The question is which strain along [010] under uniaxial stress brings the uniaxial stress of TaNbAsP (Cm) to -2.74 GPa, within 0.30 GPa. Calculations with PET-OMAD-S in UPET answer it. The set of possible settings is limited to -1.5, -0.75, +0.75 and +1.5 %.

Run one is at +1.5 %. It gives 2.89 GPa.

The value so far is too high. It is known that more stretching needs more tensile stress. This points to +0.75 %. The run there gave 1.48 GPa.

The linear estimate from the last two runs is about -1.49 %. The closest setting on offer is -1.5 %. The result is -2.91 GPa.

This is close enough to -2.74 GPa. The search is complete.